A crystal with a chosen elastic constant C33 among crystals of three elements

Aim: find which of 11 crystals of three elements has an elastic constant C33 of 119 GPa, within 20 GPa. The elastic constant C33 is calculated with PET-OMAD-S in UPET, one candidate at a time.

Known values of volume per atom from earlier calculations are given in the table for each candidate.

```
candidate  structure  volume per atom (Å³)
Ta3Al3N8        R-3m                  10.8
Nb2VC3         P-3m1                  10.3
Rh2W2C          R-3m                  12.8
LiAsSe2          R3m                  20.6
MgNiO3           R-3                   9.3
ZnHgSe2         P3m1                  25.4
Mg4PBr5        P-62m                  27.9
Ta5NbC6        P-3m1                  11.0
MgGeSe3          R-3                  22.2
AlIn3P4         P3m1                  24.1
Ta5Nb3C8         R3m                  11.0
```

Earlier results for crystals of three elements show a trend. Those with a larger volume per atom mostly have a lower elastic constant C33. This guides the choice of candidates. MgNiO3 is calculated first. The elastic constant C33 is 245 GPa. The result is too high. Next is a crystal with a larger volume per atom: Rh2W2C, with 12.8 Å³. It gives 528 GPa. Rh2W2C moved the value away from the target, against the rule of thumb. The volume per atom alone does not decide the result. The search continues. Since the result is too high, Mg4PBr5 is chosen for its larger volume per atom (27.9 Å³). It gives 76 GPa. A linear estimate places the target near a volume per atom of 26.5 Å³. The next candidate is ZnHgSe2 (25.4 Å³), the closest of those remaining, with a result of 101 GPa. This crystal is the one sought. The search ends.